**Identifying a crystal of suitable Fermi velocity among crystals that contain titanium**

Among 9 crystals that contain titanium, the aim is to find one whose Fermi velocity equals 2.88 ×10⁵ m/s to within 0.09 ×10⁵ m/s. Candidates are calculated one after another with WC in SIESTA. For each candidate, the volume per atom is known from earlier calculations and is given below.

\begin{tabular}{lrr}
\hline
candidate & structure & volume per atom (Å³) \\
\hline
Ti2NiMo & P4/mmm & 14.348 \\
HfTiCN & R3m & 10.864 \\
ZrTiSiN & R3m & 13.926 \\
TiP & rock salt & 15.083 \\
Ti2AlC & R-3m & 13.825 \\
KTiS2 & P-3m1 & 20.025 \\
TiFe & CsCl type & 12.470 \\
TiCuS2 & P-3m1 & 14.801 \\
TiMo & R-3m & 15.848 \\
\hline
\end{tabular}

Within crystals that contain titanium, earlier results link a larger volume per atom to a smaller value of Fermi velocity in most cases. The candidates are chosen accordingly.

The calculation for TiCuS2, taken first, yields 3.47 ×10⁵ m/s. The result lies above the target. The search therefore moves to TiP, whose volume per atom is larger at 15.083 Å³, and obtains 5.25 ×10⁵ m/s. The result for TiP moved away from the target, against the rule of thumb, so the volume per atom does not account for everything. The search continues. To bring the value down, the next candidate is KTiS2, with a larger volume per atom of 20.025 Å³. Its result is 2.83 ×10⁵ m/s. With this result the search for a crystal matching 2.88 ×10⁵ m/s is complete.